Dependence of the volume per atom of ReMoS4 (Pm) on the strain along [100] under uniaxial stress

Calculations with PBE+D3(BJ), performed in VASP 6.6.1, are used to find the strain along [100] under uniaxial stress at which ReMoS4 (Pm) has a volume per atom of 16.938 Å³, allowing a deviation of 0.009 Å³. Calculations are available only at the settings -1, -0.5, 0, +0.5 and +1 %.

The first run, at -0.5 %, gives 16.980 Å³. It is established that stretching a crystal usually gives it more volume. Since the value so far is too high, the search moved to -1 %, where the calculation gave 16.933 Å³.

This is close enough to the target of 16.938 Å³, and the search stops. An interpolation between the calculated points places the exact value of 16.938 Å³ at roughly -0.947 %.